Selecting from crystals of space group R-3 that contain platinum by volume per atom

Our task is to find, among 12 crystals of space group R-3 that contain platinum, a crystal with a volume per atom of 14.810 Å³, within 0.500 Å³. Each candidate is calculated in turn with PBE, using VASP 6.6.1. To steer the search we use the mean atomic mass, which is already known for every candidate, as shown in the table below.

| candidate | mean atomic mass (u) |
|---|---|
| PdPt3Sb8 | 139 |
| Na2PtO6 | 37 |
| Li2PtOsO6 | 50 |
| VAl12Pd12Pt | 71 |
| BaPtF6 | 56 |
| Fe3PtSb12 | 114 |
| CdPtF6 | 53 |
| CaPtF6 | 44 |
| LiPtF6 | 40 |
| PdPt3Bi8 | 197 |
| ZnPtF6 | 47 |
| Y6Cr2Au9Pt | 145 |

Earlier results for crystals of space group R-3 that contain platinum show that those with a higher mean atomic mass mostly have a larger volume per atom, and this guides our choice among the candidates. We start with ZnPtF6, whose volume per atom comes out as 13.260 Å³. As the last result is too low, we pick BaPtF6, whose mean atomic mass of 56 u is higher, and find 18.265 Å³. Since the result is too high, Li2PtOsO6 comes next. Its mean atomic mass of 50 u is lower. The calculation gives 10.171 Å³. To raise the result, a candidate with a higher mean atomic mass is selected: CdPtF6 (53 u), giving 14.915 Å³. The result lies close enough to the target of 14.810 Å³, and this crystal is therefore the one sought.